Aim: find the pressure at which SiC (zinc blende) has a mean nearest-neighbour distance of 1.8682 Å, within 0.0010 Å, using Tersoff in LAMMPS. We can run at 0, 3, 6 and 9 GPa only.

Starting at 9 GPa gives 1.8644 Å.

The value so far is too low. Since pressure usually brings the atoms closer together, the next run uses 6 GPa, which gives 1.8717 Å. Between the neighbouring settings 6 GPa and 9 GPa the result crosses the target 1.8682 Å, yet both miss the tolerance. 6 GPa is the closest, at 1.8717 Å, and a straight line between the two results meets the target at roughly 7.4 GPa.